Crystal selection by substitution energy among ruthenium-doped crystals

This search determines which of 11 ruthenium-doped crystals reaches a substitution energy of 2.341 eV within 0.200 eV. The substitution energy is obtained with r2SCAN in the unnamed plane-wave code, for one candidate per run.

Values of distance to the site's neighbours for all candidates are available from earlier calculations and are given in the table.

```
candidate   crystal structure                             defect  mean distance to neighbours (Å)
LuOs3B2                P6/mmm         Ru-doped, cell of 36 atoms                            2.180
FeNi3              Cu3Au type         Ru-doped, cell of 32 atoms                            2.515
WMoO4                       –  Ru-doped, sheet, cell of 36 atoms                            2.192
FeCo3                  P4/mmm         Ru-doped, cell of 32 atoms                            2.528
GaN               zinc blende         Ru-doped, cell of 32 atoms                            2.015
TaCo2             cubic Laves         Ru-doped, cell of 24 atoms                            2.457
VIr3               Cu3Au type         Ru-doped, cell of 32 atoms                            2.683
TaNbC2                  P-6m2         Ru-doped, cell of 36 atoms                            2.178
AlFe3                   Fm-3m         Ru-doped, cell of 32 atoms                            2.561
Co3NiSi8                 Cmmm         Ru-doped, cell of 24 atoms                            2.398
TiCo3Rh3Mo               P4mm         Ru-doped, cell of 32 atoms                            2.617
```

Among ruthenium-doped crystals, a larger distance to the site's neighbours has mostly gone with a lower substitution energy in earlier results. The next candidate is chosen on this basis.

Run 1, Ru-doped LuOs3B2: −0.321 eV.

To raise the result, Ru-doped GaN is chosen, whose distance to the site's neighbours is smaller (2.015 Å). Its value is 4.822 eV.

Since the value exceeds the target, the search moves to a larger distance to the site's neighbours. Ru-doped TaNbC2, at 2.178 Å, gives 2.426 eV.

This crystal meets the criterion, which concludes the search.